We ask at which pressure the minimum direct gap of CaClF (P4/nmm) reaches 8.19 eV, within 0.01 eV, and answer with r2SCAN0 calculations in VASP 6.6.1. Before these calculations, we relax the crystal structures with PBEsol. We treat the settings as a discrete list: 0, 2, 4 and 6 GPa. A run at any value outside this list is not possible.

We start with 2 GPa and obtain 8.30 eV. That is too high, and one run does not show which way to go, so we try 6 GPa. It gives 8.19 eV. The result matches 8.19 eV within the tolerance, which ends the search.